For Al2Co (antifluorite), the share of Co replaced by Ni is sought at which its lattice parameter a comes to 5.6384 Å, within 0.0005 Å, by means of EAM calculations performed with LAMMPS. Calculations are available only at 0, 25, 50, 75 and 100 %, so the answer can be given only in terms of these settings.

The search begins at 50 %, where the calculation yields 5.6327 Å. The value lies below the target, but one run alone cannot show which way to go, and a second run at 100 % therefore follows. It gives 5.6384 Å. No further calculation is required, as this result already lies within the tolerance.